Among 10 crystals of four elements, we search for one whose band gap equals 2.568 eV to within 0.100 eV. Each candidate is calculated in turn with LDA in SIESTA. The geometries were taken from an earlier relaxation with PBE. For every candidate, the mean atomic mass is known in advance and is given in the following table.

```
candidate            mean atomic mass (u)
Ba2ZrTiO6 (Pmm2)                    50.97
Sc4FeCo3Rh4 (P2/m)                  68.68
AlIn2AsN4 (Pm)                      48.45
Rb2Al2Sb2O7 (P-3m1)                 44.65
ZrHfGe2O8 (C222)                    45.25
TaNbGa2N4 (P-6m2)                   58.67
SiGeN2O (Cm)                        28.95
Pd2Ir2Si3Ge (Pm)                    94.27
HfTiCrN3 (P3m1)                     53.40
ZrHfWN3 (Imm2)                      82.60
```

The choice of candidates is guided by earlier results for crystals of four elements, in which a higher mean atomic mass usually came with a smaller band gap. The first candidate is SiGeN2O, and its band gap comes out as 3.382 eV. Being above the target, this result leads us to Rb2Al2Sb2O7, which has a higher mean atomic mass of 44.65 u. The calculation returns 3.529 eV. The result for Rb2Al2Sb2O7 moved away from the target, against the rule of thumb, so the mean atomic mass is evidently not all that matters. The search continues. As the value is too high, the next candidate should have a higher mean atomic mass. For TaNbGa2N4, with 58.67 u, the calculation gives 0.000 eV. Drawing a straight line through the two most recent results, the target corresponds to a mean atomic mass of roughly 48.47 u. Of the candidates left, AlIn2AsN4 (48.45 u) is nearest, and its result is 0.262 eV. That falls short of the target, which points to a lower mean atomic mass. The next candidate is ZrHfGe2O8 (45.25 u), and it yields 2.545 eV. That crystal meets the target within the tolerance, so the search concludes here, having taken five runs.